This experiment searches 10 crystals of four elements for a mean nearest-neighbour distance of 2.010 Å, with a tolerance of 0.030 Å. The mean nearest-neighbour distance of each candidate is obtained separately with PET-OMat-S in UPET.

The candidates with their known mean atomic mass are as follows.

| candidate | mean atomic mass (u) |
|---|---|
| YSc2AlN4 (Cmmm) | 33 |
| NaVAgF6 (F-43m) | 33 |
| MnAlNiRh (Pmmm) | 61 |
| EuGaNi2Si (I4mm) | 73 |
| Ta2Nb2AsP3 (Cm) | 89 |
| ScGaBN3 (P-3m1) | 28 |
| MnFePdPt (Pmmm) | 103 |
| Li2FeCuO4 (I-4m2) | 25 |
| Si4Ge5Pb2C (P3m1) | 75 |
| Y2GaBN4 (Pm) | 39 |

The choice is guided by earlier results for crystals of four elements: in most of them, a higher mean atomic mass is accompanied by a larger mean nearest-neighbour distance. The search starts with YSc2AlN4, which gives 2.215 Å. Above target. Next: Li2FeCuO4, lower mean atomic mass (25 u). Result: 1.992 Å. This is the crystal that was sought, and the search ends.